# Finding a crystal with a given ionisation energy among films with (11-20) faces

The aim is to find which of 10 films with (11-20) faces has an ionisation energy of 6.178 eV, within 0.070 eV. The ionisation energy is calculated with HSE06 in VASP, one candidate at a time. Before these calculations, all structures were relaxed with PBEsol. Earlier calculations provide the band gap for every candidate. These values are collected in the following table.

```
candidate          crystal structure    film  band gap (eV)
Al2AsP(11-20)                   P3m1   7.9 Å            2.5
AlInO3(11-20)                    R3c  10.3 Å            3.4
CdPb3S4(11-20)                  R-3m   6.1 Å            0.9
MgS2(11-20)                     R-3m   9.8 Å            2.2
Na6BiSb(11-20)                 P-6m2   5.4 Å            0.8
B2PN(11-20)                      R3m   5.8 Å            2.0
Al4GaSb2P3(11-20)                R3m   8.1 Å            1.5
Ga4InP5(11-20)                   R3m   5.9 Å            1.0
CdSiCS(11-20)                   P3m1  10.0 Å            1.7
YInTeSe(11-20)                   R3m   8.4 Å            1.3
```

Earlier results for films with (11-20) faces show that those with a larger band gap mostly have a higher ionisation energy. This trend guides the choice of the next candidate.

The first candidate is Ga4InP5(11-20), and its ionisation energy comes out as 5.760 eV. The result lies below the target, so the next choice is YInTeSe(11-20), with a larger band gap of 1.3 eV. This gives 4.297 eV. The result for YInTeSe(11-20) moved away from the target, contrary to the rule of thumb, so the band gap is evidently not all that counts. The search continues. As the result falls short of the target, we turn to a crystal with a larger band gap, namely Al2AsP(11-20) (2.5 eV), which yields 6.131 eV. This is the crystal the search was looking for, so no further candidates need to be checked.